Among 16 crystals that contain tellurium, the aim is to find one with a formation energy of -0.402 eV/atom, within 0.030 eV/atom. The formation energy is calculated with PBE+D3(BJ) in VASP 6.6.1, one candidate at a time.

The mean nearest-neighbour distance of every candidate is known from earlier calculations. The following table collects these values.

| candidate | structure | mean nearest-neighbour distance (Å) |
|---|---|---|
| GaTe | R3m | 2.5606 |
| GaSb3Te6 | Cm | 2.9046 |
| W3MoTeSe4S3 | Pm | 2.4733 |
| In4PbTe7 | P-3m1 | 2.9902 |
| Zr3TiTe8 | P2/m | 2.8390 |
| Ga8Te4Se3S | P3m1 | 2.5036 |
| BiSbTeSe2 | R-3m | 2.9067 |
| AlSbTe3 | R3m | 2.8638 |
| BiSbTe4 | P-6m2 | 3.1143 |
| Nb2TeS3 | Imm2 | 2.5108 |
| WMo3Te8 | Pm | 2.7340 |
| Al4TeSe2S | P3m1 | 2.4714 |
| WSnTeS3 | P3m1 | 2.5627 |
| Nb2Mo2TeSe7 | Pm | 2.5714 |
| Pt3TeSe5 | Cm | 2.5439 |
| GeSnBi4Te8 | Cm | 3.0314 |

For crystals that contain tellurium, those with a larger mean nearest-neighbour distance have mostly shown a higher formation energy in earlier results. The choice of the next candidate follows this pattern.

The search starts with BiSbTe4, which gives 0.044 eV/atom. This result is too high. A crystal with a smaller mean nearest-neighbour distance is taken next. This is WMo3Te8, with a mean nearest-neighbour distance of 2.7340 Å, and it gives -0.206 eV/atom. The target lies below this value. The next crystal should have a smaller mean nearest-neighbour distance, and WSnTeS3, at 2.5627 Å, is chosen. Its result is -0.318 eV/atom. The result is above the target. Moving to a smaller mean nearest-neighbour distance leads to Ga8Te4Se3S, whose mean nearest-neighbour distance is 2.5036 Å. The calculation gives -0.413 eV/atom. The candidate Ga8Te4Se3S gives -0.413 eV/atom and so meets the target of -0.402 eV/atom. In all, four runs were made.